# Tuning the band gap of NaMgSb (P4/nmm) by varying the biaxial strain in the (001) plane

The aim was a band gap of 0.863 eV for NaMgSb (P4/nmm), within 0.008 eV, by varying the biaxial strain in the (001) plane. Calculations used PBE in VASP 6.6.1. Only -3.6, -2.4, -1.2 and 0 % are available as settings for the runs.

We started at 0 %. This gives 1.037 eV. The first run, at one end of the range of settings, gave a value above the target. All remaining settings lay on one side of it. We therefore ran -2.4 % next, which gave 0.931 eV. The linear estimate is -3.9 %. The nearest setting we can use is -3.6 %. It gives 0.867 eV. The search stops here, since the result matches 0.863 eV within the tolerance.